### Tuning the volume per atom of Li4NbO4 (I4/m) by strain along [100] under uniaxial stress

Aim: to find the strain along [100] under uniaxial stress at which the volume per atom of Li4NbO4 (I4/m) reaches 10.54 Å³, within 0.01 Å³. Method: PET-MAD-S 1.6 calculations in UPET. The protocol allows calculations at -3, -1.5, 0, +1.5 and +3 % and at no intermediate or further settings.

An initial run at -3 % returns 10.50 Å³.

At this stage the result is too low, and stretching a crystal usually gives it more volume. Setting -1.5 % is therefore run next. It gives 10.54 Å³.

This meets the target of 10.54 Å³: at -1.5 % the result is 10.54 Å³, after two runs in all.